The search concerns 9 crystals that contain indium. The aim is to find one with a band gap of 0.821 eV ± 0.090 eV, calculating the candidates one at a time with PBEsol in ABINIT 10.8.3.

For all candidates, the mean atomic mass is known in advance. The values are as follows.

```
candidate     structure  mean atomic mass (u)
YSc2InN4           C2/m                 43.71
Sc3Ga2InN6         P2/m                 39.43
AlIn3AsP3            Cm                 67.41
Y3ScIn4B4N12       P3m1                 40.93
AlGa2InSb3P          Pm                 84.69
Al4GaInN6            Cm                 31.38
Ga2InAs3           P3m1                 79.84
Sc2GaInO6            R3                 37.04
Ga3InN            Pm-3m                 67.60
```

In earlier results for crystals that contain indium, the mean atomic mass and the band gap mostly move in opposite directions: a higher mean atomic mass comes with a smaller band gap. The search uses this. Starting with Ga2InAs3, the result is 0.000 eV. Since the value is too low, the search moves to a lower mean atomic mass. AlIn3AsP3, with 67.41 u, gives 0.877 eV. The target was 0.821 eV. This crystal meets it within the tolerance, so the search stops here.